## Which of the crystals of space group Cm has the wanted formation energy

Goal: among 11 crystals of space group Cm, find one whose formation energy is -0.76 eV/atom within 0.03 eV/atom. Method: MACE-MPA-0 calculations in MACE, one candidate after another.

The table below lists the mean nearest-neighbour distance for each candidate. These values come from earlier calculations.

```
candidate     mean nearest-neighbour distance (Å)
Al5AsP2N2                                   2.074
Zn3HgSe4                                    2.515
Al2GaIn2P5                                  2.424
TaNbN                                       2.157
Ta3VN5                                      2.073
Ga4InSb2As3                                 2.548
Al4GaIn2As6P                                2.471
MgCu2SiSe3S                                 2.305
Na2LiC3N3O3                                 1.495
Ni5Pd2IrSi8                                 2.329
TaNb3As4                                    2.616
```

Among crystals of space group Cm, a larger mean nearest-neighbour distance mostly goes with a higher formation energy, as earlier results show. We use this to choose among the candidates. The first calculation is for Na2LiC3N3O3 and gives -1.09 eV/atom. This is too low, so the next candidate should have a larger mean nearest-neighbour distance. We take Al5AsP2N2, whose mean nearest-neighbour distance is 2.074 Å. It gives -0.75 eV/atom. This matches the target of -0.76 eV/atom within the tolerance, so this crystal is the one we are looking for.